Control of the mean nearest-neighbour distance of ZrSn4Se2S8 (P3m1) by the biaxial strain in the (0001) plane

For ZrSn4Se2S8 (P3m1), the biaxial strain in the (0001) plane is sought at which the mean nearest-neighbour distance comes to 2.6051 Å within 0.0008 Å. The runs use PET-OMat-S+D3(BJ) in UPET 0.3.1. Calculations are available only at the following settings: 0, +0.5, +1 and +1.5 %.

The run at 0 % comes first and gives 2.6004 Å. Because stretching a crystal usually moves its atoms apart and the value so far is too low, +0.5 % is the setting to try next. It gives 2.6052 Å. The result meets the target of 2.6051 Å within the tolerance, so no further run is needed. The search took two runs. Exactly 2.6051 Å would follow at about +0.490 %, by interpolation between the runs.